# Finding the biaxial strain in the (0001) plane that gives GaAlN2 (P3m1) the wanted band gap

Here's a search for the biaxial strain in the (0001) plane at which GaAlN2 (P3m1) has a band gap of 2.600 eV (tolerance 0.010 eV). All runs are PBE+D3(BJ)+SOC, done in GPAW. The structures themselves come from an earlier relaxation with PBE, not with the method used here. For reference, the setup only allows runs at 0, +0.75, +1.5 and +2.25 %.

Starting at +2.25 %, the result is 2.477 eV.

Since the first run used an extreme setting and its value was too low, the search can only move one way from there. The next run, with +1.5 %, gave 2.604 eV.

This one is inside the tolerance, which ends the search.

For exactly 2.600 eV, interpolation between runs gives a setting of about +1.524 %.